Dependence of the band gap of ScGaO3 (P6_3/mmc) on biaxial strain in the (11-20) plane

The question is at which biaxial strain in the (11-20) plane the band gap of ScGaO3 (P6_3/mmc) comes to 3.841 eV to within 0.020 eV. It is answered by calculations with LAK in VASP. Geometries were taken from a prior relaxation with r2SCAN. The available settings are limited to -2.4, -1.2, 0, +1.2 and +2.4 %, and each run uses one of these.

The first run is made at -1.2 % and gives 3.946 eV. The value exceeds the target, and one run does not show which way to go, so -2.4 % is tried next. It gives 4.033 eV.

The last two runs, joined by a straight line, place the target at about +0.2 %. At 0 %, the nearest setting available, the result is 3.846 eV. With this result inside the tolerance, the search is concluded.